A search through crystals of space group P3m1 that contain selenium for a wanted density

In this section I try to find which of 12 crystals of space group P3m1 that contain selenium has a density of 6.8 g/cm³ to within 0.2 g/cm³, calculating the density of one candidate after another with PBE+D3(BJ) in VASP.

Since the mean atomic mass is already available for every candidate, it is given in the following table.

| candidate | mean atomic mass (u) |
|---|---|
| NbWTe2SeS | 107.2 |
| AlCuBi2Se5 | 100.4 |
| GeSnSe2S2 | 68.9 |
| GeSn4Se5S5 | 73.5 |
| V2SeS3 | 46.2 |
| NbReSe3S | 91.3 |
| V2Sn2SeS7 | 53.6 |
| Ta2TeSe3 | 121.1 |
| NbReTe2Se2 | 115.4 |
| Zn4TeSe2S | 72.4 |
| ZnHgSe2 | 106.0 |
| Zr2Hf2Se5S3 | 85.9 |

The choice of candidates was guided by earlier results for crystals of space group P3m1 that contain selenium, which show that those with a higher mean atomic mass mostly have a higher density as well.

The first candidate is GeSn4Se5S5, whose density comes out as 5.2 g/cm³.

Because the last result is too low, AlCuBi2Se5 was taken next, as its mean atomic mass of 100.4 u is higher, and the calculation gives 7.0 g/cm³.

As this falls within the allowed deviation from 6.8 g/cm³, this crystal is the one that was sought, and the search stopped here.